Here 11 crystals that contain nickel are screened for a density of 9.21 g/cm³, with a tolerance of 0.20 g/cm³, by calculating one candidate after the other with r2SCAN in VASP.

The mean atomic mass is already known for every candidate and is listed below.

```
candidate            mean atomic mass (u)
FeNi2Ir3Si3 (P3m1)                     93
Ni2P (antifluorite)                    49
Ni4Ru5 (I4/mmm)                        82
NiIrSi2 (Pmn2_1)                       77
NiCu2Sn (P-6m2)                        76
Ni3Sn (Pmmn)                           74
Co3Ni5Si2Ge2 (P3m1)                    56
Co2Ni2RuSi10 (R3m)                     41
LaNiPd4 (Cmmm)                        104
NiPt (P4/mmm)                         127
TiNiSi2 (Pmn2_1)                       41
```

Since earlier results for crystals that contain nickel show that a higher mean atomic mass mostly comes with a higher density, that relation is used to decide which candidate to try.

1. The first candidate is Ni4Ru5, and its density comes out at 11.08 g/cm³.
2. Being too high, this calls for a candidate with a mean atomic mass that is lower. Ni3Sn, at 74 u, gives 9.73 g/cm³.
3. The result is too high, so a crystal whose mean atomic mass is lower comes next. That is Co3Ni5Si2Ge2 (56 u), which gives 8.49 g/cm³.

Unfortunately this one ends without a hit. Every result so far, read together with the rule that steered the search, points to a mean atomic mass between 56 u and 74 u, and none of the candidates we haven't tried yet lies in that range. For the record, Ni3Sn came closest to 9.21 g/cm³ with 9.73 g/cm³.